## Finding the pressure at which KScNb2O6 (P4/mmm) has the desired lattice parameter c

Calculations with PBE, run in VASP 6.6.1, are used to find the pressure that gives KScNb2O6 (P4/mmm) a lattice parameter c of 7.903 Å within 0.010 Å. The available settings are limited to 0, 5, 10, 15 and 20 GPa, and no runs can be made at other values.

At 0 GPa, the first calculation yields 7.936 Å.

It is known that pressure usually shortens the lattice parameters. With the current value too high, this points to 10 GPa as the next setting, which gives 7.819 Å.

A linear estimate through the two latest runs gives about 2.8 GPa. The run at the nearest setting, 5 GPa, yields 7.875 Å.

Since 0 GPa and 5 GPa are neighbours among the available settings and bracket the target of 7.903 Å without either meeting the tolerance, no suitable setting exists. The better of the pair is 5 GPa, which gives 7.875 Å. A linear fit between the two results puts the crossing at about 2.7 GPa.